The share of Te replaced by Se is sought at which the lattice parameter a of Bi2Sb2Te5S (Pm) comes to 7.088 Å, to within 0.010 Å. Runs use PBE+D3(BJ) with VASP. The entries for this crystal cover 0, 40, 60, 80 and 100 % and no other settings.

Starting at 40 %, the run gives 7.250 Å.

Too high so far. A second run at 0 % fixes the direction and gives 7.387 Å.

Drawing a straight line through the last two runs puts the target near 87 %. The closest available setting is 80 %, which gives 7.112 Å.

Right direction, not far enough: the next run is at 100 %, giving 7.045 Å.

No available setting meets the target. The neighbouring settings 80 % and 100 % bracket 7.088 Å, yet both results fall outside the tolerance. Setting 80 % comes closest with 7.112 Å, and linear interpolation places the target near 87 %.